### Volume per atom of Al2SbAs (P-4m2) as a function of biaxial strain in the (001) plane

The biaxial strain in the (001) plane at which the volume per atom of Al2SbAs (P-4m2) equals 26.483 Å³, to within 0.030 Å³, is found by calculations in VASP with r2SCAN. Runs can be carried out at -0.75, 0, +0.75 and +1.5 % and at no other setting.

Starting at 0 % gives 26.073 Å³.

The current result is too low. It is known that stretching a crystal usually gives it more volume. The search therefore moves to +1.5 %, which yields 26.476 Å³. The deviation from the target 26.483 Å³ is within the tolerance. The search ends here.